## Density of states near the Fermi level as a selection criterion for crystals with the rock-salt structure

A density of states near the Fermi level of 0.128 states/eV per atom, within 0.010 states/eV per atom, is the target of this search among 8 crystals with the rock-salt structure. For each candidate, the density of states near the Fermi level is obtained from a separate revPBE calculation in GPAW. These calculations were performed on structures that had already been relaxed at the PBE level.

The candidates are listed below together with their mean atomic mass, which is known beforehand.

| candidate | mean atomic mass (u) |
|---|---|
| TiC | 29.9 |
| SnP | 74.8 |
| TiN | 30.9 |
| YSb | 105.3 |
| FeO | 35.9 |
| LaBi | 173.9 |
| MnS | 43.5 |
| YBi | 148.9 |

Candidates are selected using a trend found in earlier results for crystals with the rock-salt structure: those with a higher mean atomic mass mostly have a lower density of states near the Fermi level. A first calculation is made for SnP, yielding 0.331 states/eV per atom. The last result exceeds the target. A candidate with a higher mean atomic mass is therefore calculated: YBi (148.9 u), which yields 0.147 states/eV per atom. This result is above the target, so a crystal with a higher mean atomic mass is taken next: LaBi, whose mean atomic mass is 173.9 u. It gives 0.134 states/eV per atom. The target is thereby met within the tolerance, and this crystal is taken as the one looked for.